# ZrHf (WC type): which thickness of a film with (11-20) faces gave the mean nearest-neighbour distance we were after

The question was at which thickness of a film with (11-20) faces the mean nearest-neighbour distance of ZrHf (WC type) would reach 3.089 Å, within 0.001 Å, and we answered it with PET-MAD-S 1.6 calculations in UPET 0.3.1. Only the settings 6.3, 7.9, 9.5 and 11.1 Å are admissible for the calculations.

At 9.5 Å, the starting point, the calculation gave 3.077 Å. That was too low, and from one run we could not tell which way to move, so we ran a second one at 6.3 Å. It gave 3.064 Å.

Since the last step made things worse, we switched to the other side with a run at 11.1 Å and got 3.090 Å. That landed within the tolerance, which ended the search.